Screening crystals that contain oxygen for effective hole mass

The task is to find a crystal with an effective hole mass of 1.8 mₑ, within 0.1 mₑ, among 9 crystals that contain oxygen. The effective hole mass of each candidate is computed separately with PBEsol+D3(BJ) in GPAW 26.7.0. Structural relaxation was carried out separately, with PBE, prior to these calculations.

For each candidate, the band gap from earlier calculations is:

\begin{tabular}{lrr}
\hline
candidate & structure & band gap (eV) \\
\hline
MgZnGa4O8 & F-43m & 2.579 \\
MgZnCd2O4 & Pm & 0.421 \\
Au2AsPO8 & C2 & 1.644 \\
Au2BiAsO8 & C2 & 1.128 \\
SiGeSn2O8 & Pm & 1.133 \\
KBe2BCl2O3 & R32 & 5.524 \\
Mg2PbO4 & spinel & 0.492 \\
Na2AlGaSi4O12 & C2 & 4.549 \\
BaO2 & I4/mmm & 2.114 \\
\hline
\end{tabular}

For crystals that contain oxygen, earlier results indicate that the effective hole mass is mostly larger where the band gap is larger. The choice of candidates follows this trend.

The first run concerns Na2AlGaSi4O12 and gives 5.2 mₑ. This result is too high. A crystal with a smaller band gap is tried next. That is MgZnCd2O4, with a band gap of 0.421 eV. It gives 0.3 mₑ. The line through the two most recent results reaches the target near a band gap of 1.685 eV. We take Au2AsPO8 (1.644 eV) and obtain 2.5 mₑ. Linear estimate from the last two points: a band gap of about 1.255 eV. The closest remaining candidate is SiGeSn2O8, at 1.133 eV, which gives 1.6 mₑ. The search stops here after four runs. The rule and the data collected up to this point place the band gap of the wanted crystal between 1.133 eV and 1.644 eV, and none of the remaining candidates falls in that range. Of all results, SiGeSn2O8's value of 1.6 mₑ came closest.